AlIn2Cu3O6 (C2/m): lattice parameter a as a function of pressure

Which pressure gives AlIn2Cu3O6 (C2/m) a lattice parameter a of 11.68 Å? The tolerance is 0.01 Å. Runs with PBE in VASP settle this. Each run must use one of the settings 0, 3, 6 and 12 GPa.

The first run, at 0 GPa, gives 11.71 Å. It is known that pressure usually shortens the lattice parameters. The value reached so far is too high. The next run therefore uses 3 GPa. Its result is 11.68 Å. The tolerance is met. The search is complete after two runs.